# Screening point defects in crystals that contain titanium by change in volume per atom

We want to find, among 8 point defects in crystals that contain titanium, one with a change in volume per atom of 6.166 % give or take 0.500 %. Each candidate is calculated in turn using GPAW with WC.

Earlier calculations give the distance to the site's neighbours of all candidates, collected in the following table.

```
candidate   crystal structure   defect  mean distance to neighbours (Å)
TiNiSi2                P4/mmm   25% Pd                             2.70
Ti2CN                    R-3m    25% O                             2.18
TiNbN2                   Pmm2    25% C                             2.20
TiSi2O6                  C222  16.7% F                             1.77
HfTiN2                 P4/mmm    25% P                             2.35
TiTaSi2Ge2                 C2   25% In                             2.84
Zr2HfTiN4                Cmmm    25% C                             2.23
Ti2AlN               P6_3/mmc   25% Pb                             3.07
```

Earlier results for point defects in crystals that contain titanium show that those with a larger distance to the site's neighbours mostly have a larger change in volume per atom. This guides which candidate to try next.

We start with Ti2CN with 25% O, which gives 0.359 %.

We need to go up, so we try HfTiN2 with 25% P, whose distance to the site's neighbours of 2.35 Å is larger. The calculation gives 13.665 %.

Drawing a straight line through the two latest results, we expect the target near a distance to the site's neighbours of 2.25 Å. The closest remaining candidate is Zr2HfTiN4 with 25% C (2.23 Å), which gives 1.725 %.

The search ends here without a match. Based on the results so far and the rule that guided the search, the wanted crystal should have a distance to the site's neighbours between 2.23 Å and 2.35 Å, but none of the untried candidates falls in that range. The closest result came from Zr2HfTiN4 with 25% C, at 1.725 %.